### Adjustment of the mean nearest-neighbour distance of TiTaSi4 (F222) by variation of biaxial strain in the (010) plane

This section determines the biaxial strain in the (010) plane required for TiTaSi4 (F222) to reach a mean nearest-neighbour distance of 2.5025 Å within 0.0050 Å. All runs were performed in VASP 6.6.1 at the r2SCAN level. No settings other than -2, -1, 0, +1 and +2 % are accessible in the calculations.

The first run, at -2 %, gave 2.4881 Å. As the result is too low and stretching a crystal usually moves its atoms apart, the search was moved accordingly. With 0 %, 2.5349 Å was obtained. A straight line through the last two runs reaches the target at about -1.4 %. The nearest available setting, -1 %, gave 2.5115 Å. No setting meets the target. The target of 2.5025 Å lies between the results for the neighbouring settings -2 % and -1 %, but neither is within the tolerance. The closest result, 2.5115 Å, was obtained with -1 %. Linear interpolation between the two results reaches the target at about -1.4 %.